**How the pressure can bring CaO (rock salt) to a wanted maximum zone-centre phonon frequency without LO shift**

Using VASP with PBEsol, runs at several settings were made to find the pressure at which the maximum zone-centre phonon frequency without LO shift of CaO (rock salt) is 344.37 cm⁻¹, within 3.00 cm⁻¹. Only the settings 0, 4, 8, 12 and 16 GPa were available for the runs.

A first run was made at 0 GPa and gave 276.30 cm⁻¹. A value below the target was obtained in the first run, which used a setting at one end of the range. The search is therefore continued on the one remaining side, with 4 GPa. The result is 299.49 cm⁻¹.

A straight line through the last two runs reaches the target at about 11.7 GPa, so the next run was made at the nearest available setting, 12 GPa, which gives 337.54 cm⁻¹. The previous step went the right way without getting far enough, and so the next run at 16 GPa, further on, gives 354.03 cm⁻¹. Neither 12 GPa nor 16 GPa meets the tolerance, although the target of 344.37 cm⁻¹ lies between their results and the two settings are neighbours. The closest result is 337.54 cm⁻¹, from 12 GPa. Drawing a straight line between both results gives about 13.7 GPa for the target.